Among 9 crystals that contain hydrogen, one with a width of the top valence band of 2.01 eV to within 0.06 eV is sought. Each candidate in turn is calculated with r2SCAN in the unnamed code. For each candidate the shortest interatomic distance is already known from earlier work of this kind and appears in the table that follows.

| candidate | shortest distance (Å) |
|---|---|
| LiH (rock salt) | 2.003 |
| CaHBr (P4/nmm) | 2.313 |
| Mg2FeH6 (Fm-3m) | 1.545 |
| Cs2PtH6 (Fm-3m) | 1.642 |
| Na2PdH4 (I4/mmm) | 1.640 |
| BaMg2FeH8 (P-3m1) | 1.565 |
| CsOH (Cmc2_1) | 0.971 |
| CaAlSiH (P3m1) | 1.733 |
| LiAlH4 (I4_1/a) | 1.634 |

Earlier results for crystals that contain hydrogen show that those with a larger shortest interatomic distance mostly have a larger width of the top valence band. This relation guides the choice among the candidates.

For LiAlH4, the first candidate, the calculated width of the top valence band is 1.43 eV. The value falls short of the target, so the search moves to a larger shortest interatomic distance, taking CaAlSiH (1.733 Å). Its result is 2.03 eV. This crystal is therefore the one sought, and the search ends.